We have 11 crystals that contain sulfur. We look for one with a formation energy of -0.8106 eV/atom, within 0.0400 eV/atom. Each candidate is calculated separately with LDA, using GPAW. The table lists the known mean atomic mass of each candidate.

\begin{tabular}{lrr}
\hline
candidate & structure & mean atomic mass (u) \\
\hline
ZnHg2SeS2 & I-4m2 & 101.6 \\
NbReS4 & P-6m2 & 67.9 \\
Ni3SeS & R3 & 57.4 \\
Sc2CS & R3m & 33.5 \\
ZnCd2SeS2 & I-4m2 & 72.2 \\
Sc2SeS2 & I-4m2 & 46.6 \\
CdHgS2 & R-3m & 94.3 \\
ScCuS2 & P3m1 & 43.2 \\
CdHgTeS & R3m & 118.2 \\
NaBiS2 & I4\_1/amd & 74.0 \\
Na2Bi2SeS3 & Imm2 & 79.9 \\
\hline
\end{tabular}

What do earlier results tell us? For crystals that contain sulfur, the formation energy is mostly higher when the mean atomic mass is higher. We pick candidates with this in mind.

1. For ZnHg2SeS2, the first candidate, we get -0.4411 eV/atom.
2. The value exceeds the target. Next is Na2Bi2SeS3, with a lower mean atomic mass, namely 79.9 u. The calculation gives -0.7931 eV/atom.

So this is the crystal we wanted. The search took two runs.